Task: find the thickness of a film with (111) faces at which Co (fcc) has a density of states near the Fermi level of 1.121 states/eV per atom, within 0.006 states/eV per atom. The runs use LDA in SIESTA. The crystal structures were relaxed beforehand with a different method, PBEsol. Runs are possible only at 6, 10, 14 and 18 Å.

We begin at 14 Å and get 1.137 states/eV per atom.

Too high. One point cannot show the direction. We try 6 Å and get 1.348 states/eV per atom.

The last step made things worse. So the next setting is 18 Å, on the opposite side. There we get 1.122 states/eV per atom.

The result is close enough to 1.121 states/eV per atom. The search ends after three runs.